Target: a Young's modulus of 166 GPa ± 5 GPa, among 10 crystals that contain germanium. Each Young's modulus is calculated individually with SevenNet-l3i5 in SevenNet 0.13.0. The table lists the formation energy of each candidate, taken from earlier calculations.

| candidate | formation energy (eV/atom) |
|---|---|
| HgGeH6 (Fm-3m) | 0.3219 |
| Zn2Si2GeO8 (C2/m) | −1.9800 |
| Ge2BiSbTe5 (P1) | −0.1123 |
| Ge4Sn (I-4m2) | 0.0161 |
| Ni6IrRuSi6Ge2 (R3) | −0.4437 |
| NiPdGe2 (Pmn2_1) | −0.3637 |
| ZrTiGe2O6 (P4/mmm) | −1.9340 |
| CoNiRuGe6 (P3m1) | −0.1885 |
| SiGePb2O8 (C2/m) | −1.3237 |
| NiRuGe2 (P4/mmm) | −0.1507 |

In earlier results for crystals that contain germanium, the Young's modulus is mostly lower where the formation energy is higher. The search relies on this within these crystals.

1. For NiRuGe2, the first candidate, the calculated Young's modulus is 62 GPa.
2. The value falls short. ZrTiGe2O6, with a lower formation energy of −1.9340 eV/atom, is tried next and gives 165 GPa.

It is the crystal that was looked for, found after two runs.